Which of 10 mercury-doped crystals that contain arsenic has a substitution energy of 1.35 eV, within 0.05 eV? The substitution energy is calculated for one candidate at a time with PET-OMat-S in UPET 0.3.1. For each candidate, the distance to the site's neighbours is already known from previous calculations. The table below shows these values.

| candidate | crystal structure | defect | mean distance to neighbours (Å) |
|---|---|---|---|
| AlGa2As2P | I-4m2 | Hg-doped, cell of 30 atoms | 2.62 |
| AlGa2As3 | Imm2 | Hg-doped, cell of 30 atoms | 2.63 |
| In4Sb3As | P-43m | Hg-doped, cell of 32 atoms | 2.80 |
| Al2AsP | P3m1 | Hg-doped, cell of 36 atoms | 2.59 |
| AlInAsP | Pmm2 | Hg-doped, cell of 32 atoms | 2.62 |
| Al3Sb2As | P3m1 | Hg-doped, cell of 24 atoms | 2.75 |
| GaIn3As4 | R3m | Hg-doped, cell of 32 atoms | 2.68 |
| AlAsN2O | Cc | Hg-doped, cell of 30 atoms | 2.24 |
| ZnCdSi2As4 | I-4 | Hg-doped, cell of 64 atoms | 2.66 |
| Al5SbAs4 | R3m | Hg-doped, cell of 40 atoms | 2.67 |

Among mercury-doped crystals that contain arsenic, a larger distance to the site's neighbours has in earlier results mostly gone together with a lower substitution energy. The search draws on this tendency.

We begin with Hg-doped ZnCdSi2As4, which gives 0.81 eV. This is too low, so a crystal with a smaller distance to the site's neighbours comes next. It is Hg-doped AlGa2As2P, with a distance to the site's neighbours of 2.62 Å, and it gives 1.74 eV. The last two results define a straight line. It reaches the target at a distance to the site's neighbours of roughly 2.64 Å, so Hg-doped AlGa2As3, at 2.63 Å, is next. Its value is 1.33 eV. The tolerance is satisfied. The search ends with this crystal.